Which of 13 films with (100) faces that contain oxygen has an ionisation energy of 7.96 eV, within 0.10 eV? We answer this by calculating the ionisation energy of one candidate after another with PBE in VASP. The following table lists the mean nearest-neighbour distance of the candidates, taken from earlier calculations.

| candidate | crystal structure | film | mean nearest-neighbour distance (Å) |
|---|---|---|---|
| SnSiO4(100) | P-42_1m | 9.1 Å | 1.767 |
| CdSO4(100) | Pmn2_1 | 9.9 Å | 1.620 |
| Mg3Zn2O5(100) | C2/m | 13.1 Å | 2.032 |
| SrZrO3(100) | Pnma | 5.9 Å | 2.096 |
| HfTiO4(100) | C2/m | 5.1 Å | 1.957 |
| ZrTiO4(100) | C2/m | 15.4 Å | 1.981 |
| ZrHfO4(100) | I-4m2 | 6.0 Å | 1.995 |
| TiSnPb2O6(100) | I4/m | 11.4 Å | 2.056 |
| NaCuO2(100) | C2/m | 5.7 Å | 1.976 |
| PrClO(100) | P4/nmm | 4.0 Å | 2.465 |
| Sr2ZrHfO6(100) | I4/m | 11.6 Å | 2.131 |
| Mg3ZnO4(100) | I4/mmm | 8.5 Å | 2.114 |
| SiO2(100) | P4_12_12 | 7.6 Å | 1.628 |

The choice of candidates follows a trend from earlier results for films with (100) faces that contain oxygen: a larger mean nearest-neighbour distance mostly comes with a lower ionisation energy.

TiSnPb2O6(100) is calculated first and gives an ionisation energy of 5.89 eV. This is below the target, so a crystal with a smaller mean nearest-neighbour distance is next: SiO2(100), with 1.628 Å. It gives 8.02 eV. This crystal meets the target, and no further candidates are examined.